# Finding a crystal with a target volume per atom among crystals that contain mercury

This section describes a search among 11 crystals that contain mercury for a volume per atom of 33.35 Å³, within a tolerance of 0.90 Å³. Each candidate was calculated in turn with PBE+D3(BJ) as implemented in VASP.

Before the search, the mean atomic mass of each candidate was already available. It is listed below.

```
candidate	mean atomic mass (u)
ZnHgBiI (P3m1)	150
CuHgS2 (P-6m2)	82
LiHgB2C2 (P-3m1)	42
Sc2HgTe2O2 (R3m)	83
CaMg2HgO4 (R3m)	44
CdHgAsI (P3m1)	129
ZnHgPI (P3m1)	106
ZnHg2Se3 (C2)	117
ZnHgAsI (P3m1)	117
ZnHgSbI (P3m1)	129
Cd3HgS4 (Pm)	83
```

For crystals that contain mercury, earlier results indicate that the volume per atom is mostly larger where the mean atomic mass is higher. The choice of candidates follows this trend. The search begins with CuHgS2. Its volume per atom is 21.19 Å³. The value lies below the target. A crystal with a higher mean atomic mass is therefore next: CdHgAsI, whose mean atomic mass is 129 u. It gives 33.99 Å³. That matches the target of 33.35 Å³, so this is the crystal sought, found after two runs.